# Finding the biaxial strain in the (110) plane that gives Li3Hg (Fm-3m) a chosen Fermi velocity

This section follows a search for the biaxial strain in the (110) plane at which the Fermi velocity of Li3Hg (Fm-3m) equals 7.933 ×10⁵ m/s within 0.005 ×10⁵ m/s, using revPBE+D3(BJ) in Quantum ESPRESSO. Before these calculations, the structures were relaxed with a different method, PBEsol. It is worth keeping in mind that the runs are limited to a fixed set of settings, namely -0.8, 0, +0.8 and +1.6 %.

We start at -0.8 % and obtain 8.034 ×10⁵ m/s.

Since the first run, made at the end of the range, gave a value that was too high, every setting that could lower it lies on the same side. We take 0 % next and find 8.016 ×10⁵ m/s.

The change was in the right direction, yet too small. Going further, to +1.6 %, gives 7.934 ×10⁵ m/s.

This agrees with the target within the tolerance, which concludes the search.